The biaxial strain in the (001) plane is varied until the calculated density of HfTi3Si4 (Pm) comes within 0.020 g/cm³ of 5.864 g/cm³. All runs use PET-MAD-S 1.6 in UPET. Runs are restricted to the settings -4.5, -3, -1.5 and 0 %.

At -1.5 %, the first run yields 5.971 g/cm³. At this stage the result was too high. It is known that stretching a crystal usually lowers its density. Accordingly, the search moved to 0 %, where the calculated value was 5.863 g/cm³. This satisfies the tolerance. In total the search comprised two runs. By interpolation between the calculated points, the setting for exactly 5.864 g/cm³ is about -0.01 %.